The question is at which biaxial strain in the (0001) plane the strain normal to the plane of Zn8Se3S5 (P3m1) equals -0.90 %, to within 0.20 %. It is answered by Stillinger-Weber calculations carried out in LAMMPS. Runs are available only at the following settings: -2, -1, +1 and +2 %.

At -1 %, the calculated value is 0.93 %. As a crystal that is stretched in a plane usually gets thinner across it, a value that is too high indicates on which side to continue. The next run uses +2 % and yields -1.78 %. From a linear estimate the target lies at about +1.0 %. At +1 %, the nearest available setting, the value is -0.90 %. The search is terminated: the tolerance is satisfied after three runs.